**Searching over pressure for a target volume per atom in Ta2O5 (I4/mmm)**

Using PET-OMAD-S+D3(BJ) in UPET 0.3.1, I searched for the pressure that brings the volume per atom of Ta2O5 (I4/mmm) to 18.340 Å³, within 0.060 Å³. The settings are limited to 0, 2.5, 5 and 10 GPa, so any run has to use one of them.

I began with a run at 0 GPa and got 18.679 Å³. The value so far is too high. Since pressure lowers the volume per atom, I moved to 5 GPa, which gave 18.069 Å³. Following a straight line through the last two runs leads to about 2.8 GPa. The nearest available setting, 2.5 GPa, gave 18.368 Å³. Since this lies within the tolerance, no further runs were needed. The search took three runs in total.